Here we're looking for the biaxial strain in the (11-20) plane that gives Ti3NbCo8 (R3m) an in-plane stress of 6.57 GPa, within 1.00 GPa. The calculations are done with PBEsol in VASP. Keep in mind that the choices are -3, -1.5, +1.5 and +3 %. We can't do a run at any other setting.

The first run, at -1.5 %, gives -7.20 GPa.

So far the result is too low. The physics helps here: more stretching needs more tensile stress. Following that, we pick +1.5 %, which comes out at 6.35 GPa. This is close enough to 6.57 GPa, within the tolerance, so the search is done after two runs.